**Finding one of the crystals that contain nitrogen with the wanted density**

The question for this part of the work was which of 10 crystals that contain nitrogen reaches a density of 4.4 g/cm³, within 0.2 g/cm³. We answered it with PET-MAD-S 1.6 calculations in UPET, one candidate after another.

Below, each candidate appears with its mean atomic mass, which was available from the outset.

| candidate | mean atomic mass (u) |
|---|---|
| Nb2CN (C2/m) | 52.96 |
| Li2PdPt2SN8 (C2/m) | 46.76 |
| Si3Ge3N8 (Imm2) | 29.59 |
| SiGeSnN4 (P2_1/m) | 39.35 |
| Al6AsN5 (P3m1) | 25.57 |
| B3PN2 (Imm2) | 15.24 |
| Nb4AlSiN2 (P-6m2) | 56.84 |
| Y3SiBrN4 (P-43m) | 47.86 |
| Ti2VCN2 (P3m1) | 31.12 |
| Al2AsN (P4/mmm) | 35.72 |

The selection was guided by the trend seen earlier for crystals that contain nitrogen, in which a higher mean atomic mass mostly comes with a higher density.

The first candidate was B3PN2, whose density came out as 3.3 g/cm³.

The result was too low. We therefore chose a candidate with a higher mean atomic mass, Al6AsN5 with 25.57 u, and obtained 3.5 g/cm³.

This is too low, so we turned next to a crystal with a higher mean atomic mass, namely Al2AsN, whose mean atomic mass is 35.72 u. It gave 4.4 g/cm³.

With this result the sought crystal had been found, and no further candidates were examined.